The task is to find, among 12 crystals that contain copper, a crystal whose density is 5.55 g/cm³ within 0.30 g/cm³. We use PBE in VASP and calculate one candidate after the other. Before starting, here is the mean atomic mass of every candidate:

```
candidate	mean atomic mass (u)
SrCu2O2 (I4_1/amd)	49.34
Cu2Au4Pd3Sb3 (P3m1)	133.29
MgZn3Cu2O6 (R3)	36.96
La2GaCu (P4/mmm)	102.77
CoNi3Cu8 (Pm-3m)	61.95
Al3Cu2 (R-3m)	41.61
InCuAgPt (Pmmm)	120.33
CuBS2 (R3m)	34.62
NiCuRh (I4mm)	75.05
CuPt (R-3m)	129.31
K3Cr2CuO8 (P-3m1)	29.49
ScInCu2O4 (P-31m)	43.86
```

Earlier results for crystals that contain copper show that those with a higher mean atomic mass mostly have a higher density. We use this to guide the choice.

Our first run is for NiCuRh, which gives 9.97 g/cm³. Since we are above the target, we move to a lower mean atomic mass and try K3Cr2CuO8, with a mean atomic mass of 29.49 u. This gives 3.20 g/cm³. A straight line through the last two results puts the target at a mean atomic mass of about 45.30 u. Of the remaining candidates, ScInCu2O4 (43.86 u) comes nearest, and it gives 5.31 g/cm³. This is within the tolerance, so this crystal is the one we were looking for.